### Searching crystals of space group R3m for a target maximum zone-centre phonon frequency without LO shift

The target is a maximum zone-centre phonon frequency without LO shift of 681.9 cm⁻¹, with a tolerance of 20.0 cm⁻¹. There are 10 crystals of space group R3m to choose from. Each maximum zone-centre phonon frequency without LO shift comes from a PET-OMAD-S calculation in UPET. The table below gives the known mean atomic mass of every candidate.

\begin{tabular}{lr}
\hline
candidate & mean atomic mass (u) \\
\hline
ZrHf3Mo8 & 116.2 \\
AlInBiAs & 106.4 \\
GaInAs2 & 83.6 \\
Zn3Hg2TeS4 & 85.3 \\
Al5Ga2Sb2As5 & 63.7 \\
Cs3LuBr3Cl3 & 92.0 \\
Ge4SnTe2S3 & 76.1 \\
Zn5Te3Se2 & 86.8 \\
AgBS2 & 45.7 \\
PdPtTe2 & 139.2 \\
\hline
\end{tabular}

Candidates are chosen with one trend in mind. In earlier results for crystals of space group R3m, those with a higher mean atomic mass mostly show a lower maximum zone-centre phonon frequency without LO shift.

1. For AlInBiAs, the first candidate, the maximum zone-centre phonon frequency without LO shift is 330.2 cm⁻¹.
2. The result is below the target. The next candidate should have a lower mean atomic mass. That is AgBS2, at 45.7 u, which gives 872.3 cm⁻¹.
3. The linear estimate for the mean atomic mass is about 67.0 u. Of the remaining crystals, Al5Ga2Sb2As5 is closest, at 63.7 u. The value is 365.6 cm⁻¹.

The search ends here without a match. Based on the results so far and the rule that guided the search, the wanted crystal should have a mean atomic mass between 45.7 u and 63.7 u. None of the untried candidates falls in that range. The closest result was that of AgBS2, at 872.3 cm⁻¹.